Among 17 crystals of three elements, the search looks for one with a Young's modulus of 65 GPa, within 6 GPa. Each candidate is calculated separately with MACE-MPA-0+D3(BJ) in MACE 0.3.16. For each candidate, the mean nearest-neighbour distance is already known from earlier calculations:

```
candidate              mean nearest-neighbour distance (Å)
HfTeO4 (Cmmm)                                        2.110
ZrPdSn (half-Heusler)                                2.737
Ga3In5Se8 (P3m1)                                     2.595
MgSiO3 (R32)                                         1.842
LiSbSe2 (Cm)                                         2.674
NaAgCl2 (P4/mmm)                                     2.769
Na4BrCl3 (I4/mmm)                                    2.800
ScGaO3 (P3m1)                                        1.933
SrTiO3 (R3m)                                         2.067
NbCuO3 (Cc)                                          1.963
GeTeO4 (Cmmm)                                        1.963
Mg3Zn4O7 (Imm2)                                      1.975
Bi4I3Br (Cm)                                         3.056
MgZn5O6 (R3)                                         1.981
Bi2TeSe (P3m1)                                       3.015
ZrTi2S6 (P-3m1)                                      2.470
Bi4Sb2Te9 (C2/m)                                     3.062
```

Among crystals of three elements, a larger mean nearest-neighbour distance mostly goes with a lower Young's modulus, according to earlier results. This guides the choice of candidates.

The search starts with Bi2TeSe, which gives 47 GPa. With the value too low, Na4BrCl3 follows, with a smaller mean nearest-neighbour distance of 2.800 Å. It yields 38 GPa. The rule of thumb fails for Na4BrCl3, whose result is further from the target. Other factors besides mean nearest-neighbour distance play a part, and the search continues. To raise the result, the search moves to a smaller mean nearest-neighbour distance, choosing Ga3In5Se8 (2.595 Å). Its result is 42 GPa. The result lies below the target. Next is ZrTi2S6, whose mean nearest-neighbour distance of 2.470 Å is smaller, and the calculation gives 63 GPa. This crystal is the one that was looked for, and the search ends after four runs.